Adjusting pressure to reach a target change in volume per atom in YScAlN3 (I4mm)

Calculations at the PBE level in Quantum ESPRESSO are used here to find at which pressure the change in volume per atom of YScAlN3 (I4mm) equals -5.96 %, within 0.20 %. Runs are possible only at the following settings: 3, 6, 9 and 12 GPa.

Starting at 9 GPa, the calculation gives -4.74 %. Since the value is too high and a single run gives no direction, 3 GPa is tried next, with a result of -1.73 %. Following a linear estimate from the last two results, the target lies near 11.4 GPa, so the next run is at 12 GPa. It gives -6.07 %. That is close enough to -5.96 %, and the search stops after three runs.